**Which biaxial strain in the (001) plane gives AlGa2As3 (I-4m2) the wanted mean nearest-neighbour distance**

Question: at which biaxial strain in the (001) plane does the mean nearest-neighbour distance of AlGa2As3 (I-4m2) reach 2.4726 Å, within 0.0010 Å? Calculations with PET-MAD-S 1.6 in UPET answer it. Runs are available only at 0, +1, +2 and +3 %.

Starting at 0 % gives 2.4549 Å. The value so far is too low. Since stretching a crystal usually moves its atoms apart, the next setting is +1 %. It gives 2.4636 Å. A straight line through the two latest runs meets the target at about +2.0 %. At +2 %, the nearest setting, the run gives 2.4724 Å. The run at +2 % gives 2.4724 Å, which meets the target. Total: three runs.